**Finding the biaxial strain in the (0001) plane for a target minimum direct gap in MgZn2S3 (P3m1)**

The task is to find the biaxial strain in the (0001) plane that gives MgZn2S3 (P3m1) a minimum direct gap of 3.934 eV. The result may differ from the target by 0.010 eV. Each run uses mBJ in VASP. The structures used here were not relaxed with the same method. Their relaxation had been done with LDA. The only settings that can be computed are 0, +1, +2 and +3 %.

The first run is at 0 %. It gives 4.077 eV.

With the starting setting at the edge of what is available and its result above the target, the search can only proceed in one direction. It moves to +1 %, where the calculation returns 4.045 eV.

The last step moved toward the target but fell short. So the next setting is +3 %, further along. The result is 3.829 eV.

By a linear estimate, the target lies at about +2.0 %. We take the nearest available setting, +2 %. The result is 3.937 eV.

This value is close enough to 3.934 eV. The search ends after four runs.